Determination of the biaxial strain in the (100) plane yielding a specified volume per atom for CoNiSiGe (Pmc2_1)

The question is at which biaxial strain in the (100) plane the volume per atom of CoNiSiGe (Pmc2_1) comes to 12.63 Å³, within 0.01 Å³. It was answered by calculations with PBE using VASP. Runs are restricted to the settings -2.25, -1.5, -0.75 and 0 %.

A first run was made at 0 % and gave 12.73 Å³.

Because stretching a crystal usually gives it more volume, a value that is too high indicates on which side the next setting should lie. Accordingly, -1.5 % was tried, with a result of 12.67 Å³.

A linear estimate from the last two runs places the target near -2.50 %. The run was made at -2.25 %, the closest setting available, and gave 12.63 Å³.

With this, the target was reached to within the tolerance after three runs in total.